Calculations with PBE in VASP are used to find, among 13 crystals that contain bismuth, one whose volume per atom equals 13.62 Å³ within 1.00 Å³. One candidate is calculated at a time.

The following table gives the known mean atomic mass for all candidates.

```
candidate            mean atomic mass (u)
Li2AuBi (F-43m)                       105
Tm5Co2Bi (I4/mcm)                     146
Rb3Bi (P6_3/mmc)                      116
RbBi2 (cubic Laves)                   168
PrMnCuBi2 (P4/nmm)                    135
BaNaTiBiO6 (F-43m)                     51
AuBiO2 (P4mm)                         109
Fe3BiO8 (R-3m)                         42
Bi3SbTe5Se (Cm)                       147
GaIn3Bi4 (Cm)                         156
Ga4Bi3Sb (I4mm)                       128
Nd4Ho8Mn5Bi (Immm)                    132
CaBi2O4 (R3m)                          75
```

Earlier results for crystals that contain bismuth show that those with a higher mean atomic mass mostly have a larger volume per atom. This guides the choice of the next candidate.

1. Calculated first, PrMnCuBi2 has a volume per atom of 24.69 Å³.
2. To bring the result down, a crystal with a lower mean atomic mass is chosen, namely Li2AuBi at 105 u, and it yields 19.63 Å³.
3. The straight line through the two most recent results reaches the target at a mean atomic mass of about 69 u. CaBi2O4, whose mean atomic mass of 75 u is nearest, yields 17.76 Å³.
4. As the result exceeds the target, the next candidate should have a lower mean atomic mass. BaNaTiBiO6, with 51 u, yields 13.77 Å³.

As the result falls within the tolerance, this crystal is the one the search was for.